Which of 12 crystals that contain platinum has a maximum atomic spin moment of 1.12 μB, within 0.09 μB? To find out, the maximum atomic spin moment is calculated with PBEsol in GPAW 26.7.0, one candidate at a time.

Previous calculations supply the starting point here, namely the mean nearest-neighbour distance of each candidate:

```
candidate              mean nearest-neighbour distance (Å)
AlCoPt (half-Heusler)                                2.493
Co2NiPt (P4/mmm)                                     2.535
Al7Co3Ni2Pt2 (P2/m)                                  2.486
CoNi3Pt8 (Pm-3m)                                     2.464
MnPt (R-3m)                                          2.668
MnGaNiPt (F-43m)                                     2.582
MnCoPt6 (P4/mmm)                                     2.716
MnFe2PdPt2 (P4/mmm)                                  2.659
Co4PtRu2Si2Ge2 (P3m1)                                2.379
HfCo2Pt2 (I4/mmm)                                    2.548
FeCoPt (C2/m)                                        2.566
CoPt3 (Cu3Au type)                                   2.710
```

The choice is guided by a trend seen in earlier results for crystals that contain platinum: those with a larger mean nearest-neighbour distance mostly have a larger maximum atomic spin moment as well.

For MnFe2PdPt2, the first crystal tried, the result is 3.44 μB. That is too high, so the next candidate should have a smaller mean nearest-neighbour distance: Co4PtRu2Si2Ge2, with 2.379 Å. It gives 1.13 μB. This is within the tolerance of the target value, so this crystal is the answer.